Tuning the effective electron mass of MoSe2 (R3m) by biaxial strain in the (0001) plane

We searched for the biaxial strain in the (0001) plane that brings the effective electron mass of MoSe2 (R3m) to 0.565 mₑ within 0.006 mₑ, calculating each setting with LDA in GPAW. The available runs are restricted to -1.5, -0.75, 0, +0.75 and +1.5 %, and intermediate settings were not computed.

At 0 %, the starting point, the result is 0.528 mₑ. As the result is too low and the direction is not yet known, a second run at +1.5 % followed, giving 0.598 mₑ. A linear estimate from the last two runs points to about +0.79 %. We used +0.75 %, as near to this as possible, and found 0.562 mₑ. With this the target of 0.565 mₑ is met within the tolerance, and the search is complete.